We search 15 crystals of space group F-43m for a transverse speed of sound of 2.647 km/s within 0.100 km/s. The transverse speed of sound of each candidate is calculated separately with MACE-MPA-0+D3(BJ) in MACE 0.3.16.

Previous calculations give the volume per atom of all candidates. They are shown in the following table.

```
candidate   volume per atom (Å³)
BaTaSbO6                    14.2
HfMnIrGe                    15.0
Mg4TiSiO8                   10.1
BaSrHfTiO6                  13.3
SiCO4                       13.4
ZrSiO4                      24.0
MgZnAl4O8                    9.5
TiSiO4                      20.7
AlInBi2                     34.7
ZnIn4CdO8                   13.6
KNaNbBiO6                   13.9
Sc4ZnCdO8                   12.5
SrCaOsH6                    11.2
SiGeO4                      19.1
SnSiO4                      22.8
```

Among crystals of space group F-43m, a larger volume per atom mostly goes with a lower transverse speed of sound. This is known from earlier results. We use it to choose the next candidate.

Candidate 1 is BaTaSbO6. Its transverse speed of sound is 3.976 km/s. Since the value is too high, TiSiO4 is taken next for its larger volume per atom of 20.7 Å³. The result is 3.728 km/s. The result is above the target. A larger volume per atom is chosen next: ZrSiO4, with 24.0 Å³, which gives 2.629 km/s. The crystal therefore meets the target. No further candidates were examined.